I want to find which of the 11 crystals that contain gallium reaches a formation energy of -0.2674 eV/atom, within 0.0600 eV/atom. To answer this I calculate one candidate at a time with SevenNet-l3i5 in SevenNet 0.13.0.

I collected the volume per atom of the candidates from earlier calculations in the following table.

```
candidate,structure,volume per atom (Å³)
GaCu6Sn,Pmm2,13.5
Sc5Ga2N7,C2/m,11.1
GaIn2BiO6,R3,13.3
AlGaSbP,R3m,25.4
HfGa6W,C2/m,16.2
AlGaBi2,P3m1,33.5
Ga4In2AsP5,Cm,23.1
Ga4BiSb3,P-4m2,30.5
GaIn3As3P,Amm2,27.4
Mg3AlGaO6,R3m,11.1
GaAlN2,P-4m2,11.2
```

For crystals that contain gallium, earlier results link a larger volume per atom to a higher formation energy in most cases. That guided which candidate I took. Starting with AlGaBi2, I obtain a formation energy of 0.0546 eV/atom. Above the target, so next comes Ga4BiSb3, whose volume per atom is smaller at 30.5 Å³. It gives -0.0852 eV/atom. A linear estimate from the last two results points to a volume per atom near 26.6 Å³. The closest remaining crystal is GaIn3As3P, at 27.4 Å³, which gives -0.2634 eV/atom. This crystal meets the criterion, so I stopped after three runs.